## A wanted volume per atom among crystals of space group F-43m that contain tin

I look for a volume per atom of 16.2 Å³, within 0.2 Å³, among 13 crystals of space group F-43m that contain tin. Each candidate is calculated separately with WC in SIESTA. Each candidate with its known mean atomic mass:

| candidate | mean atomic mass (u) |
|---|---|
| Ni2AuSn | 108.27 |
| NiAg2Sn | 98.29 |
| Ni2CuSn | 74.91 |
| CuAgPtSn | 121.30 |
| BaSrTiSnO6 | 48.75 |
| Li2AgSn | 60.12 |
| Ni2PdSn | 85.63 |
| CoNi2Sn | 73.76 |
| NiCuAgSn | 87.20 |
| CuAgPdSn | 99.14 |
| CuAgAuSn | 121.77 |
| Ni2AgSn | 85.99 |
| CoCuAgSn | 87.26 |

Previous results for crystals of space group F-43m that contain tin link mean atomic mass and volume per atom. Those with a higher mean atomic mass mostly have a larger volume per atom, and I choose on that basis.

Starting with Ni2AuSn: 14.7 Å³.

Too low a result was obtained, and the next candidate, CuAgAuSn, was picked for its higher mean atomic mass of 121.77 u. Its result is 17.1 Å³.

A linear estimate gives a mean atomic mass of about 116.71 u. Among the remaining candidates, CuAgPtSn is closest with 121.30 u. It gives 16.2 Å³.

This crystal fits, which ends the search.